## Biaxial strain in the (001) plane as a means to set the volume per atom of Sr2NiTeO6 (C2/m)

At which biaxial strain in the (001) plane does the volume per atom of Sr2NiTeO6 (C2/m) come to 14.21 Å³, within 0.02 Å³? This is answered with PBEsol in the unnamed plane-wave code. Values can be obtained at -3, -2, -1 and 0 %, but not in between.

Starting at 0 %, the value is 14.50 Å³. The result so far is too high. Since stretching a crystal usually gives it more volume, the next setting is -2 %. It gives 14.31 Å³. A straight line through the last two points crosses the target at about -3.1 %. The run at -3 %, the nearest setting, gives 14.20 Å³. With this, the target is reached. Three runs were needed in total.

The table below lists all runs in the order in which they were made.

```
strain (%),volume per atom (Å³)
0,14.50
-2,14.31
-3,14.20
```